Screening crystals that contain germanium for a target mean nearest-neighbour distance

Among 12 crystals that contain germanium, one with a mean nearest-neighbour distance of 1.961 Å within 0.040 Å is sought. MACE-MPA-0 calculations in MACE 0.3.16, one candidate at a time. Mean atomic mass, already known, for each candidate:

\begin{tabular}{lrr}
\hline
candidate & structure & mean atomic mass (u) \\
\hline
Ni8Si7Ge & Cm & 46.2 \\
NiPd2IrGe2 & P-6m2 & 101.5 \\
TiGe2O6 & C222 & 32.1 \\
WSi2GeO8 & P3 & 36.7 \\
Cu2HgGeS4 & Ama2 & 66.1 \\
SiGe4Sn3 & R3 & 84.3 \\
HfTiGe2O8 & C222 & 41.6 \\
Si3Ge & C2/m & 39.2 \\
Ge4PbTe2Se3 & I4mm & 99.0 \\
NbWGe4 & C2/m & 94.5 \\
Pt5Si3Ge2 & C2/m & 120.5 \\
KAlGeO4 & P6\_3 & 29.0 \\
\hline
\end{tabular}

In earlier results for crystals that contain germanium, mean atomic masses and mean nearest-neighbour distances mostly rise together: a higher mean atomic mass usually means a larger mean nearest-neighbour distance. This guides the choice.

The first candidate, Ge4PbTe2Se3, gives 2.738 Å.

The result is too high, which points to a lower mean atomic mass. The next candidate is therefore TiGe2O6, with a mean atomic mass of 32.1 u, and it gives 1.759 Å.

By a straight line through the last two results, the target lies near a mean atomic mass of 45.9 u. Ni8Si7Ge, at 46.2 u, comes nearest and gives 2.292 Å.

Linear estimate: mean atomic mass of about 37.4 u. Closest remaining candidate WSi2GeO8 (36.7 u) gives 1.661 Å.

A straight line through the last two results puts the target at a mean atomic mass of about 41.2 u. Nearest among those left is HfTiGe2O8 (41.6 u), giving 1.938 Å.

Close enough to 1.961 Å, so this is the crystal sought.